Here the search is over 11 crystals of space group P2/c for a formation energy of −1.7560 eV/atom, allowing 0.0900 eV/atom. The calculations are done one at a time with PBE in VASP 6.6.1. The volume per atom values below come from earlier calculations, one for each candidate.

```
candidate  volume per atom (Å³)
TiWO4                      10.9
MgWO4                      11.3
Ti4CN                      13.1
WGeO4                      14.5
TaInO4                     12.5
SiGeSn2                    29.1
ZrWO4                      13.7
HfWO4                      11.9
ZnSnO3                     11.7
ScCr2Ge2                   15.8
KSbSe2                     34.6
```

To choose the next candidate, it helps that for crystals of space group P2/c a larger volume per atom has mostly gone with a higher formation energy in earlier results.

1. First up is TaInO4, and its formation energy is −2.3598 eV/atom.
2. Since the result is too low, I moved to a crystal with a larger volume per atom, namely WGeO4 (14.5 Å³), which gives −1.7760 eV/atom.

This crystal matches the target within tolerance, which ends the search.